Using r2SCAN in GPAW 26.7.0, we calculate the effective hole mass of candidates from a set of 14 crystals that contain boron, one at a time, until one lies within 0.08 mₑ of 3.34 mₑ.

From earlier calculations we already know the band gap of every candidate. The values are collected here:

```
candidate  structure  band gap (eV)
Sc2PbB2S7        R32            2.5
AlB3P2N2        Imm2            1.2
InCu2BTe4        I-4            1.1
Al2B4P5N        C222            0.6
SnPbB2O6         R-3            4.1
NaBBr4          Cmcm            4.9
Al2B3P2N3         Cm            1.1
B6P5N             Cm            1.4
LuScB2S6         R-3            2.0
B3AsO6            C2            5.1
Ba2CaB2O6       R-3m            5.0
Al2BN3          P3m1            5.0
Al2BAs3         P3m1            0.5
GaBN2           P3m1            3.6
```

The choice is guided by what earlier results show for crystals that contain boron: where the band gap is larger, the effective hole mass is mostly larger as well. The first candidate is Ba2CaB2O6, and its effective hole mass comes out as 1.52 mₑ. We are below the target. The next crystal, B3AsO6, has a larger band gap (5.1 eV) and gives 3.31 mₑ. With this result, the crystal we were after has been found.